ZrHf2TiO8 (I-42m): adjusting the strain along [110] under uniaxial stress to reach a set transverse strain

The task in this exercise is to find the strain along [110] under uniaxial stress that brings the transverse strain of ZrHf2TiO8 (I-42m) to -0.6 %, to within 0.1 %, using PBEsol as implemented in VASP 6.6.1. Calculations are available only at the following settings: -2, -1, +1 and +2 %.

A first calculation at -2 % returns 1.0 %. So far the result is too high. We know that a crystal that is stretched in one direction usually shrinks across it. Following that, the next run uses +1 % and yields -0.5 %. With this result inside the tolerance, the search ends after two runs.